We searched for the share of Cd replaced by Ag at which Cd (fcc) had a density of 10.78 g/cm³, allowing a deviation of 0.09 g/cm³. All runs used PBEsol in VASP 6.6.1. We could only run calculations at 0, 12.5, 50, 75 and 100 %, so we limited the search to these settings.

The first run, at 0 %, gave 8.88 g/cm³.
We had started at one end of the range, and the result there was already too low. Because no setting lay further out on that side, the search could only continue in the other direction. The next run used 50 % and returned 10.08 g/cm³.
We drew a straight line through the last two results. It crossed the target at about 79 %, so we ran the nearest available setting, 75 %, and got 10.44 g/cm³.
A straight line through the last two runs reached the target at about 99 %. The nearest setting available was 100 %, which gave 10.77 g/cm³.
This was within the tolerance, so the search stopped here.